## The share of I replaced by F at which RbI (rock salt) reaches a given mean nearest-neighbour distance

This part of the data set asks at which share of I replaced by F the mean nearest-neighbour distance of RbI (rock salt) reaches 3.278 Å, within 0.040 Å. The answer comes from calculations with PBEsol in VASP. The settings covered by the runs are 0, 25, 50, 75 and 100 %. No other settings can be checked with this data.

A first run is made at 100 %. It gives 2.805 Å. The search started at one end of the available settings. That first value is too low, so the remaining candidates all lie on one side, and 75 % comes next. Its result is 3.191 Å.

Since the last step did not go far enough, 50 % is tried next, and it gives 3.402 Å. No setting meets the tolerance. The target of 3.278 Å lies between the results for 50 % and 75 %, which are neighbouring settings, but neither result is close enough. The closest is 75 %, with 3.191 Å. A straight line between the two results reaches 3.278 Å at about 65 %.